## Thickness of a film with (11-20) faces needed for a chosen mean nearest-neighbour distance in InBSbN (R3m)

Question: at which thickness of a film with (11-20) faces does the mean nearest-neighbour distance of InBSbN (R3m) come to 1.8228 Å, within 0.0030 Å? I answer it with r2SCAN calculations in the unnamed code. The available settings are 3.6, 5.4, 7.2 and 9 Å, and nothing in between.

I begin with 3.6 Å and get 1.7826 Å. Since the first run sat at an extreme setting and gave too low a value, only one direction is left to search. The next run used 5.4 Å. It gave 1.8241 Å. That is within the tolerance, so I stop here.